The goal is a density of 2.878 g/cm³ for Li2O (antifluorite), within 0.030 g/cm³. We look for the share of O replaced by Se that gives it. The runs use PBEsol in Quantum ESPRESSO. The catch is that runs exist for 0, 25, 75 and 100 % and for nothing in between.

The search begins at 0 %, which gives 2.073 g/cm³. At the extreme setting used first, the computed value is too low. The remaining settings lie on a single side, and 75 % is taken next. It gives 2.878 g/cm³. That is close enough to the target. The search took two runs.